# Finding the uniaxial strain along x that gives NbC (rock salt) a chosen volume per atom

The aim is to find the uniaxial strain along x at which NbC (rock salt) has a volume per atom of 11.31 Å³, within 0.02 Å³. Method: r2SCAN in the unnamed plane-wave code. Runs are possible only at the following settings: -4.84, -1.95, 0 and +0.48 %.

Starting at 0 % gives 11.25 Å³.

The value so far is too low. Since stretching a crystal usually gives it more volume, the next setting is +0.48 %. It gives 11.31 Å³.

The result lies within the tolerance, so no further run is needed.